# Crystals of four elements: identification of a crystal with a target formation energy

This section searches 10 crystals of four elements for a formation energy of -0.3632 eV/atom, within 0.0700 eV/atom. Calculations are done individually with VASP, using PBEsol. Values of mean nearest-neighbour distance for each candidate, from earlier calculations, are listed below.

```
candidate    structure  mean nearest-neighbour distance (Å)
Ca2InSbO6       P4/mmm                                2.120
Al2SbAsP2         P3m1                                2.440
TiMoSi2Ge2        F222                                2.539
Zn5TeSeS3          R3m                                2.368
Al3In2P4N          R3m                                2.280
LuTaGe2O6        Fm-3m                                2.158
LiInPb2O6         Pmm2                                2.073
KNb2BiO6        P4/mmm                                2.180
Nb2NiIrSi2        R-3m                                2.466
Al4GaIn7N12       P3m1                                1.997
```

Earlier results for crystals of four elements show that those with a larger mean nearest-neighbour distance mostly have a higher formation energy. This guides the choice of candidates. Starting with Al4GaIn7N12, the result is -0.4715 eV/atom. The result falls short of the target. The next candidate has a larger mean nearest-neighbour distance: LiInPb2O6 (2.073 Å), which gives -1.0972 eV/atom. The result for LiInPb2O6 does not follow the trend in mean nearest-neighbour distance. The search is continued with this in mind. Since the value is below the target, Al3In2P4N is chosen next for its larger mean nearest-neighbour distance of 2.280 Å. It yields -0.3321 eV/atom. The crystal therefore matches the target, and no further candidates are needed.